Which of these 11 crystals of three elements has an effective hole mass of 0.598 mₑ, within 0.030 mₑ? I answered this with PBE calculations in ABINIT 10.8.3, one candidate after another. Below is the minimum direct gap of each candidate, taken from earlier calculations.

| candidate | minimum direct gap (eV) |
|---|---|
| YTaO4 (Cmmm) | 2.78 |
| ZnCdTe2 (P-4m2) | 0.71 |
| AlGa2N3 (P3m1) | 2.17 |
| Si2P2O (Cmc2_1) | 1.74 |
| In2BrCl (P4/mmm) | 1.13 |
| Au2PbS3 (Cc) | 0.32 |
| GaAlSb2 (P-4m2) | 0.35 |
| Al5GaP6 (P3m1) | 2.10 |
| Si4SnC5 (R3m) | 2.56 |
| Ga5As4P (I-4) | 0.42 |
| Zn4SeS3 (R3m) | 1.44 |

Earlier results for crystals of three elements show that those with a larger minimum direct gap mostly have a larger effective hole mass. I use this to guide the choice.

For ZnCdTe2, the first candidate, I get 0.150 mₑ.

The value falls short, so the next candidate is In2BrCl, with the larger minimum direct gap of 1.13 eV. I get 0.272 mₑ.

Going by a straight line through the last two results, the target lies near a minimum direct gap of 2.25 eV. The closest remaining candidate is AlGa2N3, at 2.17 eV, which gives 0.585 mₑ.

This is the crystal I was looking for.